### Which biaxial strain in the (001) plane gives ScGaSiGeO7 (P1) the wanted band gap

This search finds the biaxial strain in the (001) plane that gives ScGaSiGeO7 (P1) a band gap of 4.129 eV, within 0.007 eV. Each run is an optB88-vdW calculation in CP2K 2026.2. Structures come from a prior relaxation with r2SCAN. No setting other than -3, -2, -1 and 0 % can be run.

At 0 %, the first run yields 3.988 eV. Starting from an end of the range gave a value that was too low. All remaining settings lie on one side, and -1 % is next. The result is 4.064 eV. A straight line through the last two runs reaches the target at about -1.9 %. The nearest available setting, -2 %, gives 4.106 eV. By a linear estimate the target lies at about -2.5 %. The run at -3 %, the nearest setting, gives 4.126 eV. That result meets the target of 4.129 eV within the tolerance. The search stops after four runs.